## Matching a wanted mean nearest-neighbour distance within crystals of space group I-42m

Question: which of 10 crystals of space group I-42m has a mean nearest-neighbour distance of 2.3506 Å, within 0.0100 Å? The mean nearest-neighbour distance is calculated one candidate at a time with PBE0 in VASP. Already available for all candidates is the mean atomic mass:

```
candidate   mean atomic mass (u)
Al4GeSb2Se                 62.88
AlCd2CuTe4                103.22
NaAlCd2Te4                 98.15
LiMg2GaS4                  31.69
Mg2GaAuS4                  55.44
Cu2HgSnTe4                119.60
In4GeSb2Se                106.80
Ga4GeSb2Se                 84.25
LiMg2AlSe4                 49.80
Mg2AlCuS4                  33.42
```

Among crystals of space group I-42m, a higher mean atomic mass has mostly gone with a larger mean nearest-neighbour distance in earlier results. The search uses this to pick candidates.

Run 1, LiMg2AlSe4: 2.4599 Å.

Too high. LiMg2GaS4, whose mean atomic mass is 31.69 u, is lower in mean atomic mass and gives 2.3463 Å.

LiMg2GaS4 meets the target with 2.3463 Å.